## Screening crystals that contain aluminium by minimum direct gap

Target: a minimum direct gap of 4.239 eV, give or take 0.040 eV. Candidates: 8 crystals that contain aluminium. Method: BEEF-vdW in VASP 6.6.1, one crystal per run. The table lists the known mean atomic mass of each candidate.

| candidate | structure | mean atomic mass (u) |
|---|---|---|
| AlAgSnTe4 | I-4 | 109 |
| Al3InP4 | Amm2 | 40 |
| ZrAlAgTe4 | I-4 | 105 |
| AlGaIn2Te4 | I-42m | 105 |
| AlN | wurtzite | 20 |
| Al3InSb4 | Amm2 | 85 |
| Mg2NbAlO6 | Fm-3m | 26 |
| AlGaIn2P4 | P-4m2 | 56 |

Earlier results on crystals that contain aluminium link the two properties. Where the mean atomic mass is higher, the minimum direct gap is mostly smaller, and this guides which candidate to try. AlGaIn2Te4 first. Its minimum direct gap is 0.206 eV. The result is below the target, so we move to a lower mean atomic mass. AlN has 20 u and gives 4.237 eV. This crystal meets the condition, and the search ends here.